The question is at which strain along [001] under uniaxial stress the band gap of Ge2N2O (Cmc2_1) reaches 4.31 eV, within 0.01 eV. Calculations with GLLB-SC in GPAW answer it. Before these calculations, the structures were relaxed with PBE. Calculations are available only at -1.2, 0, +1.2 and +2.4 %.

The search starts at 0 %, which gives 4.40 eV.

Since the value is too high and one run leaves the direction open, the next run is at +1.2 %, giving 4.31 eV.

The run at +1.2 %, with 4.31 eV, meets the target of 4.31 eV.